Question: which biaxial strain in the (001) plane gives Ru2Bi2O7 (Fd-3m) a strain normal to the plane of 0.9 %, within 0.1 %? It is answered by runs with LDA in VASP. Results can be obtained for -1, -0.5, +0.5 and +1 %, and for no other settings.

At +0.5 %, the first run gives -0.5 %. Next step: -0.5 %, chosen because the value is too low and a crystal that is stretched in a plane usually gets thinner across it. This run gives 0.4 %. From the last two runs, a linear estimate gives about -1.06 %. Of the settings available, -1 % is nearest: 0.9 %. Since this lies within the tolerance of the target value, no further runs are needed.